To pin down the shear strain between [0001] and [1-100] at which ScTlS2 (P6_3/mmc) had a mean nearest-neighbour distance of 2.7144 Å, within 0.0020 Å, a series of PBEsol runs was made in the unnamed code. Only a fixed set of settings was available for the simulations: 0, +1.8, +3.6 and +5.4 %.

At +1.8 %, the starting point, the result was 2.7009 Å. That was too low, and a single run could not show which way to go, so a second run followed at 0 %. It gave 2.7140 Å. That settled it. The result lay within the tolerance, and two runs had been enough.